Question: which of 8 crystals of three elements reaches a longitudinal speed of sound of 4.476 km/s, to within 0.100 km/s? Candidates are run one after another with PBE in VASP. The mean nearest-neighbour distance of every candidate is already known from earlier calculations:

| candidate | mean nearest-neighbour distance (Å) |
|---|---|
| ZnCdSe2 (P3m1) | 2.538 |
| CaPbF4 (P4/mmm) | 2.455 |
| MgCuP (Pnma) | 2.470 |
| K2WCl6 (Fm-3m) | 2.638 |
| GaTlTe2 (I4/mcm) | 2.881 |
| Mg2ZrO4 (spinel) | 2.026 |
| AlGa2Sb3 (I-4m2) | 2.694 |
| BiAsO4 (Cmcm) | 1.823 |

Earlier results for crystals of three elements show that those with a larger mean nearest-neighbour distance mostly have a lower longitudinal speed of sound. This helps decide which candidate to try next. The search begins with K2WCl6, at 2.558 km/s. Since that is too low, we pick Mg2ZrO4, whose mean nearest-neighbour distance is smaller at 2.026 Å. Its result is 7.406 km/s. A linear estimate from the last two results points to a mean nearest-neighbour distance of about 2.396 Å. The closest remaining candidate is CaPbF4, at 2.455 Å, and it gives 4.422 km/s. That fits, so the search stops with this crystal.